We want the share of Sr replaced by Ba at which Sr3Ca3Hg4 (Amm2) has a lattice parameter c of 13.0036 Å, within 0.0300 Å. To find it, runs are made with MACE-MPA-0 in MACE 0.3.16. Only the settings 0, 33.3, 66.7 and 100 % are available for calculation.

The search starts at 33.3 %. The result there is 12.6687 Å. Too low, then. Since one run alone does not indicate the direction, we make a second at 100 % and obtain 13.2176 Å.

Drawing a straight line through the last two results, we expect the target at about 74 %. The nearest setting we can use is 66.7 %. It gives 13.0064 Å. The value lies inside the tolerance, so the search finishes with three runs.